### Biaxial strain in the (0001) plane needed for a chosen elastic constant C33 in Zn2TeS (P3m1)

Question: at which biaxial strain in the (0001) plane does the elastic constant C33 of Zn2TeS (P3m1) come to 105.15 GPa, within 0.80 GPa? I answer it with PBEsol calculations in Quantum ESPRESSO 7.5. I have no settings other than 0, +1, +2 and +3 % to work with.

I begin with 0 % and get 121.12 GPa. I started at one end of the available settings and the value was too high. Every remaining setting lies on one side. With +1 % the value is 115.78 GPa. The last two points, joined by a straight line, put the target near +3.0 %. Closest available: +3 %. It gives 105.55 GPa. This is close enough to 105.15 GPa. The search ends after three runs.

For reference, I list the runs above in chronological order.

```
strain (%)  C33 (GPa)
0              121.12
1              115.78
3              105.55
```